We have 8 crystals that contain gallium and want one whose band gap is 0.78 eV, give or take 0.05 eV. The band gap is calculated with GPAW at the WC level, one crystal at a time. The crystal structures used here had already been relaxed with LDA, which is a different method. We can make use of the mean atomic mass, which is known for every candidate and given in this table.

| candidate | structure | mean atomic mass (u) |
|---|---|---|
| AlGa2P3 | Cm | 43 |
| AlGa2P3 | Imm2 | 43 |
| GaSb | zinc blende | 96 |
| Al2Ga3P5 | Cm | 42 |
| Al2Ga3In3Sb8 | Cm | 99 |
| GaIn2P3 | Imm2 | 65 |
| AlGa3Sb4 | Amm2 | 90 |
| GaIn3N4 | P6_3mc | 59 |

We can use earlier results for crystals that contain gallium here: those with a higher mean atomic mass mostly have a smaller band gap, so this guides the choice.

We begin with Al2Ga3In3Sb8, which gives a band gap of 0.00 eV.

Since the value is too low, we look for a lower mean atomic mass. GaIn2P3 (Imm2) has 65 u, and its result is 0.93 eV.

We are above the target, so we go to AlGa3Sb4, whose mean atomic mass is higher at 90 u. This gives 0.31 eV.

Here the search finishes, and it has not turned up the crystal we wanted. Based on our results and on the rule used to choose candidates, a mean atomic mass between 65 u and 90 u would be expected, but none of the candidates still untried has one. Of everything we computed, GaIn2P3 (Imm2)'s value of 0.93 eV was the closest.